The task is to find the shear strain between [001] and [110] that puts the minimum direct gap of Si (diamond) at 2.069 eV, with a tolerance of 0.040 eV. We calculate with PBEsol, using Quantum ESPRESSO. The available settings are 0, +1.5, +3 and +4.5 %. There are no runs at any other setting.

Starting point: 0 %, which gives 2.520 eV.

We started at one end of the settings and landed too high. So the search continues on the only side left, with +1.5 %, giving 2.352 eV.

A straight line through the last two runs reaches the target at about +4.0 %. The nearest available setting is +4.5 %, which gives 1.955 eV.

A linear estimate from the last two runs gives about +3.6 %. The closest available setting is +3 %, and it gives 2.161 eV.

The results for +3 % and +4.5 %, two neighbouring settings, lie on either side of 2.069 eV. Neither is within the tolerance. Closest is +3 %, at 2.161 eV. Joining the two results with a straight line, the target is reached at about +3.7 %.

The table below repeats each run from the text above, in chronological order.

```
strain (%)	minimum direct gap (eV)
0	2.520
1.5	2.352
4.5	1.955
3	2.161
```